# Screening films that contain antimony for a target ionisation energy

Runs with SCAN in VASP are made on 13 films that contain antimony, one candidate at a time, to find one with an ionisation energy of 4.87 eV to within 0.03 eV. The geometries used here come from an earlier relaxation with PBEsol. The table below gives the band gap of every candidate, taken from earlier calculations.

\begin{tabular}{lrrr}
\hline
candidate & crystal structure & film & band gap (eV) \\
\hline
GaAlSb2(11-20) & R3m & 8.7 Å & 0.74 \\
Al3Sb2P(100) & Cmc2\_1 & 12.5 Å & 1.44 \\
Ga3Sb2As(100) & I-4m2 & 10.6 Å & 0.49 \\
Ga5In3Sb2N10(11-20) & – & 8 Å, Sb at the surface & 1.58 \\
Al2Ga3Sb4As(010) & Cm & 4.3 Å & 1.35 \\
Ca2SbBr(11-20) & P-6m2 & 10.6 Å & 1.50 \\
NaLiSb2Se4(010) & Cm & 14.3 Å & 0.38 \\
Al2SbP(11-20) & R3m & 8.2 Å & 1.08 \\
In2SbAs(11-20) & P3m1 & 8.9 Å & 1.14 \\
Al6SbAs5(10-10) & P31m & 12.2 Å & 1.63 \\
GaSb(110) & zinc blende & 4.3 Å & 0.97 \\
OsSbSe(100) & P2\_1/c & 11.7 Å & 0.22 \\
Al2In3SbP4(010) & Cm & 4.1 Å & 1.91 \\
\hline
\end{tabular}

For films that contain antimony, earlier data show a higher ionisation energy mostly accompanying a larger band gap. That trend informs which candidate comes next. The first candidate is In2SbAs(11-20), and its ionisation energy comes out as 5.04 eV. That is too high, so a crystal with a smaller band gap is next: GaAlSb2(11-20), whose band gap is 0.74 eV. It gives 4.85 eV. That is the one. Two runs in all.